## Locating the biaxial strain in the (001) plane at which Rh (fcc) attains a required in-plane stress

The aim here is to find the biaxial strain in the (001) plane for which Rh (fcc) has an in-plane stress of -7.70 GPa, to within 0.70 GPa. Calculations were carried out with LAMMPS at the MEAM level. Runs are available at -1.6, -0.8, +0.8 and +1.6 % and at no other settings.

We began at +1.6 %, which yields 6.48 GPa. The value obtained so far is too high. Since more stretching needs more tensile stress, the next run was made at +0.8 %, which gives 3.37 GPa. A linear estimate based on the last two points places the target near -2.05 %. We therefore ran at -1.6 %, the closest setting available, and obtained -7.66 GPa. This meets the target within the tolerance, and the search is therefore complete.

The table below lists all the calculations described above in the order in which they were carried out.

| strain (%) | in-plane stress (GPa) |
|---|---|
| 1.6 | 6.48 |
| 0.8 | 3.37 |
| -1.6 | -7.66 |